Runs with PET-OMat-S in UPET 0.3.1 are used to find the pressure at which AlBAs2 (R3m) reaches a volume per atom of 16.628 Å³. A deviation of up to 0.100 Å³ is accepted. Runs are possible only at 0, 5, 10, 15 and 20 GPa.

The search begins with a run at 0 GPa, which gives 18.726 Å³. The current value is too high. The next setting follows from physics, because pressure lowers the volume per atom. We choose 5 GPa. It yields 17.736 Å³. A linear estimate from the last two runs points to about 10.6 GPa. We run at 10 GPa, the closest setting available. The result is 16.941 Å³. The direction was right, the step too short. So we continue to 15 GPa. The result is 16.260 Å³. Neither 10 GPa nor 15 GPa gives a result within the tolerance. Their results lie on either side of 16.628 Å³. Of the two, 10 GPa comes closer, with 16.941 Å³. A straight line through both results meets the target at about 12.3 GPa.